The aim is to find, among 13 crystals that contain nickel, a crystal whose formation energy is within 0.02 eV/atom of -0.49 eV/atom. Each candidate is calculated in turn with r2SCAN+rVV10 in the unnamed code. The mean atomic mass of each candidate is already known:

```
candidate	structure	mean atomic mass (u)
SrNiGe3	I4mm	72.84
Al3CoNi2	P-3m1	42.88
NbNiGe	P6_3mc	74.74
InNiSn	I4/mmm	97.41
NiPd2Sn	Heusler	97.56
ScZnNi	Cmcm	56.34
BeNi	CsCl type	33.85
Ni8W	I4/mmm	72.60
NiSb2	Pnnm	100.74
Ni3RuSi8	C2/m	41.82
Ni4AgSn2Sb	I4/mmm	87.73
TiNi6Si4	P-6m2	46.58
TiZn2Ni2SiO8	Imm2	32.29
```

Among crystals that contain nickel, a higher mean atomic mass has mostly gone with a higher formation energy in earlier results. The choice is guided by this. Ni8W comes first and gives -0.01 eV/atom. Being too high, the result calls for a lower mean atomic mass. TiNi6Si4, with 46.58 u, gives -0.60 eV/atom. The straight line through the last two results reaches the target near a mean atomic mass of 51.43 u. The nearest candidate left is ScZnNi (56.34 u), with -0.49 eV/atom. The search therefore ends here, with this crystal as the one sought.